Which of 15 films with (110) faces has a surface energy of 2.54 J/m² within 0.09 J/m²? To answer this, candidates were calculated one after another using r2SCAN as implemented in GPAW 26.7.0. Each candidate's mean nearest-neighbour distance is already known from earlier calculations, and the values are tabulated as follows.

```
candidate     crystal structure    film  mean nearest-neighbour distance (Å)
Si2GeC(110)               I-42d   5.3 Å                               1.9753
NiRu(110)                P4/mmm  10.9 Å                               2.5160
AlSb(110)           zinc blende   6.6 Å                               2.6589
AlAs(110)           zinc blende   6.1 Å                               2.4382
SrS(110)              rock salt  12.7 Å                               2.9354
GeSnSe2(110)             Cmc2_1   4.2 Å                               2.6029
CdAg(110)             CsCl type   9.4 Å                               2.9030
SrMgSe2(110)             P4/mmm   8.9 Å                               2.8116
BSi2As(110)               I-42d   9.0 Å                               2.0572
NbP(110)                 I4_1md   4.7 Å                               2.4884
AlCuRu(110)        half-Heusler   6.0 Å                               2.4228
Ga2SeS(110)              Pmn2_1  10.4 Å                               2.3371
AlN(110)            zinc blende   6.2 Å                               1.8210
NaBr(110)             rock salt   8.4 Å                               2.8740
HgSe(110)           zinc blende   6.5 Å                               2.6309
```

Earlier results for films with (110) faces show that those with a larger mean nearest-neighbour distance mostly have a lower surface energy, and this trend was used to guide the choice of candidates.

Starting with AlAs(110), the calculated surface energy is 0.91 J/m². As the result falls short of the target, we turned to Si2GeC(110), whose mean nearest-neighbour distance is smaller (1.9753 Å). The calculated value is 1.52 J/m². This is too low, so a crystal with a smaller mean nearest-neighbour distance was chosen next: AlN(110), with a mean nearest-neighbour distance of 1.8210 Å. It gives 2.48 J/m². This crystal meets the requirement, and no further candidates were examined.